### FeCoAs2 (Pmn2_1): adjusting biaxial strain in the (001) plane to reach a given in-plane stress

The question is which biaxial strain in the (001) plane gives FeCoAs2 (Pmn2_1) an in-plane stress of −8.2 GPa, allowing a deviation of 0.7 GPa. I answer it with UPET, at the PET-OMAD-S level. The available settings are limited to -2.4, -1.2, +1.2 and +2.4 %. No other settings can be run.

The run at −1.2 % comes first and gives −3.8 GPa.

Because more stretching needs more tensile stress, a value that is too high tells me which side to search. I choose −2.4 % and obtain −7.9 GPa.

This result lies close enough to −8.2 GPa, and the search ends after two runs.